At which strain along [001] under uniaxial stress does the volume per atom of FeCoNi2 (P4mm) come to 11.193 Å³, within 0.005 Å³? Calculations with MACE-MPA-0 in MACE answer this. Runs are available only at the following settings: -2, -1, 0, +1 and +2 %.

A first calculation at 0 % returns 11.214 Å³.

Stretching a crystal usually gives it more volume. With the value too high, this points to -1 % as the next setting. Result: 11.194 Å³.

The target of 11.193 Å³ is met within tolerance, and the search stops here.